# Tuning the minimum direct gap of CuAgGeS3 (Cm) by biaxial strain in the (001) plane

This brief looks for the biaxial strain in the (001) plane at which CuAgGeS3 (Cm) has a minimum direct gap of 0.67 eV, to within 0.01 eV. The calculations use HSEsol and are run with VASP. The crystal structures had been relaxed with PBEsol before these calculations. For reference, the available settings are -2.25, -1.5, -0.75 and 0 %, and no others.

We begin at 0 %, which gives 0.58 eV. Since the first run already used the outermost setting and fell short, only one side of the range is left to try. With -1.5 %, the value comes out at 0.67 eV. The value is now close enough to 0.67 eV, and the search ends after two runs.